Setting the mean nearest-neighbour distance of ScBAs2 (Cm) by adjusting the biaxial strain in the (001) plane

The aim is to find the biaxial strain in the (001) plane giving ScBAs2 (Cm) a mean nearest-neighbour distance of 2.2533 Å, accurate to 0.0010 Å. Each run is a PBE calculation in the unnamed code. Only the settings -3, -1.5, 0, +1.5 and +3 % are available for runs.

We start at +1.5 %, which gives 2.2494 Å.

The current value is too low. It is known that stretching a crystal usually moves its atoms apart, so +3 % is the sensible next step. The run at +3 % gives 2.2557 Å.

The target of 2.2533 Å sits between the values for the adjacent settings +1.5 % and +3 %, and neither lies within the tolerance. The search therefore stops with no setting found. The best of the two is +3 %, at 2.2557 Å, and linear interpolation suggests the target would be reached at about +2.4 %.